Searching crystals that contain arsenic for a target band gap

Which of 14 crystals that contain arsenic has a band gap of 1.425 eV, within 0.070 eV? The band gap is calculated with HSE06@PBE in GPAW 26.7.0 for one candidate at a time. The crystal structures had been relaxed with PBE before these calculations. Each candidate's mean atomic mass is known beforehand and appears in the table below.

```
candidate,mean atomic mass (u)
Sr3BAsO3 (P6_3/mmc),49.6
Al2Ga2InSb4As (Cm),87.0
CdAs2 (Pna2_1),87.4
HfTl2As2S6 (P-3),84.5
KNaSiAs2 (Ima2),48.0
Al2Ga4Sb2AsP3 (Cm),62.0
Al2Ga4SbAs2P3 (Cm),58.1
K4Li2AsP (Amm2),34.5
Ga3AlAs4 (Amm2),67.0
NbAsO4 (Pmn2_1),38.6
AlBSbAs (R3m),58.6
Al5GaSb4AsP (Pm),66.5
Al4Sb2AsP (P1),57.2
In5AsP4 (I-4),77.3
```

Since earlier results for crystals that contain arsenic show a higher mean atomic mass mostly going with a smaller band gap, the candidates are chosen accordingly. The search starts with AlBSbAs, which gives 1.313 eV. The value falls short, so the choice falls on a lower mean atomic mass: Al4Sb2AsP (57.2 u) yields 1.402 eV. The crystal thus meets the target within the tolerance, and the search ended.